Determination of the biaxial strain in the (001) plane at which Zr4SiC (Imma) attains a target density

The biaxial strain in the (001) plane at which the density of Zr4SiC (Imma) reaches 5.772 g/cm³, within 0.005 g/cm³, was sought by calculations at the PBEsol level with VASP 6.6.1. Runs are available at -0.8, 0, +0.8 and +1.6 % only.

The first run, at 0 %, gave 5.736 g/cm³.

A value that is too low has been obtained up to this point. Since stretching a crystal usually lowers its density, the setting -0.8 % is selected next, and the result is 5.770 g/cm³. The tolerance is met, and the search is concluded with two runs in total.